Finding the biaxial strain in the (110) plane that gives BaO2 (I4/mmm) a chosen volume per atom

The question is which biaxial strain in the (110) plane brings the volume per atom of BaO2 (I4/mmm) to 16.721 Å³, within 0.050 Å³. Calculations with PBE in VASP answer it. Runs are possible only at -2, -1, 0, +1 and +2 %.

First setting: 0 %. Result: 16.956 Å³. So far the result is too high. Since stretching a crystal usually gives it more volume, the next setting is -2 %. It gave 16.512 Å³. A straight line through the last two results points to roughly -1.1 %. The next run uses -1 %, the nearest setting. It yields 16.734 Å³. This matches the target within the tolerance. The search ends here.